Finding a crystal with a chosen maximum zone-centre phonon frequency without LO shift among crystals that contain rubidium

Our question: which of 10 crystals that contain rubidium has a maximum zone-centre phonon frequency without LO shift of 281 cm⁻¹, within 20 cm⁻¹? We calculate the maximum zone-centre phonon frequency without LO shift for one candidate at a time, with PET-MAD-S 1.6 in UPET.

The table below lists the bulk modulus for each candidate. These values come from earlier calculations.

```
candidate    structure  bulk modulus (GPa)
RbPb2PBr2        P-6m2                30.0
Cs3RbI2Br2        R-3m                 9.8
CsRbLiInCl6      F-43m                24.7
Rb2Na2PBr         P4mm                16.8
RbNaF2          P4/mmm                35.7
Rb4TaGaF12       P-3m1                20.7
RbNaMg2F6       P4/mmm                78.7
RbSnAs          P6_3mc                26.2
RbPbIBrCl         Pmmm                19.7
CsRbSnF6          P3m1                27.6
```

For crystals that contain rubidium, past results show a trend. When the bulk modulus is higher, the maximum zone-centre phonon frequency without LO shift is mostly higher as well. We let this guide the search.

1. We begin with RbPbIBrCl. Its calculated maximum zone-centre phonon frequency without LO shift is 139 cm⁻¹.
2. Since the value is too low, a crystal with a higher bulk modulus is chosen next. This is RbNaF2, with 35.7 GPa, and it gives 296 cm⁻¹.

That is our crystal. In total we made two runs.